We look for the biaxial strain in the (0001) plane that brings the band gap of Hf2Se3S (P3m1) to 0.627 eV, allowing a tolerance of 0.030 eV. The calculations use r2SCAN in VASP. The geometries used here come from an earlier relaxation with r2SCAN+D3(BJ). Since calculations could be done at -3, -2, -1 and 0 % only, the question must be answered among these values.

Starting at 0 %, we find 0.790 eV. Starting from the end of the range gave a value that was too high. That leaves settings on one side only. With −2 % the result is 0.457 eV.

Drawing a straight line through the last two results, we expect the target near −1.0 %. We therefore run at −1 %, the closest available setting, and obtain 0.628 eV. This is within the tolerance, so the search ends here.